Aim: among 11 crystals of four elements, find one with a formation energy of -0.629 eV/atom, within 0.070 eV/atom. Candidates are calculated one by one with PBE in VASP 6.6.1. Candidates and their volume per atom from prior calculations:

```
candidate              volume per atom (Å³)
Pd2Pt2SiGe3 (Pm)                      16.39
AlInTl4Sb6 (Cm)                       36.99
TmMn6Ge2Sn4 (P6/mmm)                  16.48
Ca2SnPbO6 (C2/m)                      13.81
Zr3V2GaSn3 (P6_3/mcm)                 19.51
Si5GeP4N4 (Pm)                        15.63
TiSnPb2O6 (I4/m)                      13.13
HfSnSO3 (Cm)                          14.86
Sm4FeNi2Si8 (Pmm2)                    17.81
YAlRu3Si (P6_3/mmc)                   16.61
Ba3SrMn4O12 (P-3m1)                   12.93
```

Guide for the search: in crystals of four elements, earlier results pair a larger volume per atom mostly with a higher formation energy.

Run 1: HfSnSO3. Result -2.017 eV/atom. Being below the target, this result points to a crystal with a larger volume per atom. Zr3V2GaSn3, whose volume per atom is 19.51 Å³, gives -0.386 eV/atom. Straight-line estimate: volume per atom 18.82 Å³. Next: Sm4FeNi2Si8, at 17.81 Å³. Result -0.723 eV/atom. Search ended without a match after three runs. From the results so far and the search rule, the wanted crystal should have a volume per atom between 17.81 Å³ and 19.51 Å³, but no untried candidate falls in that range. Closest result: Sm4FeNi2Si8, at -0.723 eV/atom.